### Searching crystals with the zinc-blende structure for a given lattice parameter a

Our goal is to find, among 9 crystals with the zinc-blende structure, a crystal with a lattice parameter a of 4.75 Å, to within 0.07 Å. The lattice parameter a is calculated with LDA in SIESTA 5.4.2, one candidate at a time.

We don't have to calculate the mean atomic mass. It is already known for all candidates:

| candidate | mean atomic mass (u) |
|---|---|
| BP | 20.89 |
| CO | 14.00 |
| InSb | 118.29 |
| BAs | 42.87 |
| GaSb | 95.74 |
| AlAs | 50.95 |
| BN | 12.41 |
| TaC | 96.48 |
| BSb | 66.28 |

Earlier results for crystals with the zinc-blende structure show that those with a higher mean atomic mass mostly have a larger lattice parameter a, and we use this to guide the choice.

We begin with BSb. The calculation gives 5.22 Å.

The result exceeds the target, so a lower mean atomic mass is needed. AlAs has 50.95 u and gives 5.66 Å.

AlAs doesn't follow the rule of thumb, since its result lies further from the target. So there is more to it than the mean atomic mass. Since the value is above the target, a crystal with a lower mean atomic mass is chosen next. This is BN, at 12.41 u, and it gives 3.60 Å.

The linear estimate from the last two results is a mean atomic mass of about 33.93 u. We take BAs (42.87 u), the closest one left, and get 4.77 Å.

This is the crystal we were looking for, so the search ends here.